# Adjusting the mean nearest-neighbour distance of CdHgC2O6 (R-3) by biaxial strain in the (0001) plane

The biaxial strain in the (0001) plane is varied until the mean nearest-neighbour distance of CdHgC2O6 (R-3) equals 1.523 Å to within 0.001 Å. Each run is a calculation with PET-OMat-S+D3(BJ) in UPET. Runs can be carried out at 0, +1.5, +3 and +4.5 % only.

The search begins at 0 %, where the result is 1.510 Å.

The present value is too low. As stretching a crystal usually moves its atoms apart, the appropriate next setting is +1.5 %. The calculation at this setting gives 1.514 Å.

A linear estimate based on the last two results places the target near +4.9 %. The run is made at the closest available setting, +4.5 %, and yields 1.523 Å.

With 1.523 Å at +4.5 %, the target is reached, and no further runs are required.